For BN (P6_3/mmc), we want a volume per atom of 8.96 Å³ (within 0.03 Å³) and ask which biaxial strain in the (0001) plane gives it. Calculations with rVV10 in the unnamed plane-wave code were used to find out. Our choice was restricted to the settings we could actually run, which were -1, 0, +1 and +2 %.

At 0 %, the result is 9.17 Å³. So far the value is too high. We know that stretching a crystal usually gives it more volume, so the next step was −1 %, which gave 8.97 Å³. This meets the target of 8.96 Å³ within the tolerance, which ends the search.